This section determines the biaxial strain in the (0001) plane at which the strain normal to the plane of WS2 (P6_3/mmc) reaches 0.376 %, within 0.090 %, using GFN1-xTB calculations in tblite 0.8.0. Calculations are available only at the settings -2.4, -1.2, +1.2 and +2.4 %.

The first run, at +2.4 %, gives -0.872 %. The value obtained so far is too low. Since a crystal that is stretched in a plane usually gets thinner across it, the next run uses -1.2 %, which gives 0.430 %. This satisfies the tolerance, which concludes the search.